**Which share of Sn replaced by Si gives GeSn (Fmmm) the lattice parameter a we want?**

Using PBE in the unnamed plane-wave code, we search for the share of Sn replaced by Si at which the lattice parameter a of GeSn (Fmmm) equals 5.2062 Å within 0.0200 Å. In this exercise, calculations are limited to 0, 25, 50, 75 and 100 %.

We start at 50 % and get 5.3426 Å.

The result is too high, but a single run cannot tell us which way to move. A second run at 100 % gives 5.1521 Å.

A linear estimate based on the last two runs points to about 86 %. We take the nearest available setting, 75 %, which gives 5.2704 Å.

None of the available settings works. The results for the neighbouring settings 75 % and 100 % lie on either side of 5.2062 Å, each outside the tolerance. The best we can offer is 100 %, at 5.1521 Å. A straight line between the two results gives about 89 % for the target.